## A search over the biaxial strain in the (100) plane for a given density of NiAg11Sn3Sb (Pm)

We wanted to find the biaxial strain in the (100) plane at which the density of NiAg11Sn3Sb (Pm) came to 9.501 g/cm³, within 0.007 g/cm³, and answered this with MACE-MPA-0 calculations in MACE. Runs could be carried out only at -3, -2, -1 and 0 %, so the search was restricted to these settings.

We began at 0 % and obtained 9.401 g/cm³.

Given a value that was too low, and given that stretching a crystal usually lowers its density, the search moved to -2 %. The calculation returned 9.498 g/cm³. The value was within the tolerance of the target, which ended the search.